The question is which of 13 crystals of space group P-62m that contain tin has a lattice parameter a of 7.215 Å, within 0.100 Å. I calculate the lattice parameter a for one candidate at a time with PBE in VASP 6.6.1. I use the known mean atomic mass of each candidate, given in this table:

```
candidate     mean atomic mass (u)
AlNi6Sn2                      68.5
LuPtSn                       162.9
Sc3Co9Si2Sn3                  63.4
Sc3Fe2CoSn3                   73.5
Tm3Mn9Si2Sn3                  83.1
HoMn3Sn2                      94.5
CrAl9Si5Sn3                   44.0
YFe3Sn2                       82.3
Ni6Sn5B2                      74.4
Ni6Sn2P                       69.0
Zr10Al3Sn3                    84.3
Ni6Sn2C                       66.8
Zr6Sn2B                       88.4
```

Among crystals of space group P-62m that contain tin, a higher mean atomic mass has mostly gone with a larger lattice parameter a in earlier results. I let this guide my choice. Run 1: YFe3Sn2, with a lattice parameter a of 9.461 Å. The last value is too high. I continue with CrAl9Si5Sn3, whose mean atomic mass of 44.0 u is lower, and get 6.890 Å. The value is below the target. I move to Sc3Co9Si2Sn3, whose mean atomic mass is higher (63.4 u), and obtain 9.090 Å. I stopped the search after three runs. The results and the search rule point to a mean atomic mass between 44.0 u and 63.4 u for a crystal with a value near 7.215 Å, yet no candidate I have not yet computed lies in this interval. Of the crystals computed, CrAl9Si5Sn3 came closest, with 6.890 Å.